The task is to find the strain along [0001] under uniaxial stress at which CuAuSn2 (P3m1) has a transverse strain of -0.325 %. A result within 0.060 % counts. We use LDA in VASP 6.6.1. Our choice is limited to -2, -1, +1 and +2 %. Any other setting is outside what we can compute.

We begin with a run at -1 %. It returns 0.288 %.

We are too high at the moment. Recall that a crystal that is stretched in one direction usually shrinks across it. This points us to +1 %, which gives -0.285 %. That is within the tolerance, so the search ends.